### Determination of the thickness of a hydrogen-capped film with (110) faces at which SiC (zinc blende) attains a specified minimum direct gap

For SiC (zinc blende), runs with PBEsol in GPAW were used to locate the thickness of a hydrogen-capped film with (110) faces that gives a minimum direct gap of 1.926 eV ± 0.030 eV. All calculations start from structures previously relaxed with PBE. The search is restricted to the computed settings, namely 6.2, 7.8, 9.3 and 10.9 Å.

Starting at 10.9 Å, the value obtained is 1.790 eV. A value that is too low at the outermost setting leaves only one direction open. This was the outcome of the first run, and the search continued with 7.8 Å, which gave 2.076 eV. With the target enclosed by the runs at 7.8 Å and 10.9 Å, the next calculation is at 9.3 Å, which gives 1.911 eV. With this result the target of 1.926 eV is met within the tolerance, and the search ends.